Which of 10 crystals that contain samarium has a band gap on the k-point mesh of 1.6 eV, within 0.1 eV? To find out, I calculated the band gap on the k-point mesh of the candidates one at a time with PBE+U in VASP. A gap below 0.1 eV counts as zero. The table below lists the formation energy of each candidate, as known from earlier calculations.

| candidate | formation energy (eV/atom) |
|---|---|
| Sm2EuS4 (I-42d) | -2.369 |
| SmDyV2O6 (Pmc2_1) | -3.280 |
| SmEuCuS3 (Pnma) | -1.919 |
| SmEuB12 (Fm-3m) | -0.465 |
| BaSmMn4O7 (P1) | -2.487 |
| SmGdFe4Co13 (R3m) | -0.084 |
| SrSmNiO4 (Cmcm) | -2.631 |
| SmEu2Al (Imma) | -0.053 |
| Sm3Cr5GeO14 (P3) | -2.683 |
| Sm2CoO4 (Cmce) | -3.041 |

The search was guided by a trend seen in earlier results for crystals that contain samarium, namely that a higher formation energy mostly comes with a smaller band gap on the k-point mesh.

The first calculation, for SmEu2Al, gave 0.0 eV.

As the value was too low, I moved to Sm2EuS4, whose formation energy of -2.369 eV/atom is lower. It gave 1.4 eV.

The last two results, taken on a straight line, point to a formation energy of about -2.700 eV/atom. With -2.683 eV/atom, Sm3Cr5GeO14 comes nearest of the remaining candidates, and its result was 1.6 eV.

At 1.6 eV, Sm3Cr5GeO14 meets the target of 1.6 eV, and no further runs were needed after three runs.